The task is to tune the pressure for HfTi2Pb3O9 (Cmmm) until its volume per atom is 13.05 Å³, give or take 0.03 Å³. Each run is a SevenNet-l3i5 calculation in SevenNet 0.13.0. The available settings are 0, 2, 4 and 8 GPa. No other values can be run.

The first run is at 0 GPa. It gives 13.21 Å³. We try 4 GPa next, because the value is too high and pressure lowers the volume per atom. The run gives 12.88 Å³.

The linear estimate from the last two runs is about 1.9 GPa. We take 2 GPa, the closest available setting. The result is 13.04 Å³. This is within the tolerance. The search ends after three runs.